For ZnCd3Te4 (P-43m), the strain along [110] under uniaxial stress giving a density of 5.97 g/cm³ (within 0.01 g/cm³) is determined by a series of bond-order runs in LAMMPS 22 Jul 2025. No settings other than -3.6, -2.4, -1.2 and 0 % were considered in the runs.

The first calculation, at 0 %, results in 5.87 g/cm³.
It is known that stretching a crystal usually lowers its density. As the current value is too low, -1.2 % is run next and gives 5.90 g/cm³.
Linear estimation from the last two results gives about -4.0 %. At -3.6 %, the nearest setting available, 5.97 g/cm³ is obtained.
The target is thus met within the tolerance after three runs.